# Searching among crystals of space group R3m for a given density

Among 9 crystals of space group R3m, we look for one whose density is 10.752 g/cm³, allowing 0.100 g/cm³. Each candidate's density is calculated in turn using rev-vdW-DF2 in VASP.

The table below gives the mean atomic mass of each candidate, which is already known.

```
candidate  mean atomic mass (u)
Sc2Ge3Se6                  71.1
NiPt3Te4                  144.3
Cd4SnTe4S                 111.1
Sc2Ge3Te6                  97.6
CoIBr                      88.6
MnBiO3                     62.4
Sc2Ge3S6                   45.5
GaInSe2                    85.6
MgRuAs2                    68.8
```

Within crystals of space group R3m, those with a higher mean atomic mass have in earlier results mostly shown a higher density, so the mean atomic mass serves as a guide when choosing among the candidates.

Beginning with GaInSe2, we find a density of 5.222 g/cm³. As this falls short, the next choice is NiPt3Te4, whose mean atomic mass of 144.3 u is higher, and its result is 10.722 g/cm³. This is the crystal we were looking for, so the search ends here after two runs.